Finding the biaxial strain in the (0001) plane that gives NbN (NiAs type) a chosen mean nearest-neighbour distance

At which biaxial strain in the (0001) plane does the mean nearest-neighbour distance of NbN (NiAs type) reach 2.2015 Å, within 0.0020 Å? This is answered by calculations with PBEsol in the unnamed plane-wave code. Calculations are available only at the following settings: -2, -1, 0, +1 and +2 %.

The first run, at 0 %, gives 2.1941 Å. Because stretching a crystal usually moves its atoms apart, a result that is too low tells us which side to search next. The protocol takes +2 % and obtains 2.2118 Å.

The last two runs, joined by a straight line, point to roughly +0.8 %. The closest setting that can be used is +1 %, and it yields 2.2029 Å. With this the target of 2.2015 Å is met within the tolerance, and the search is complete.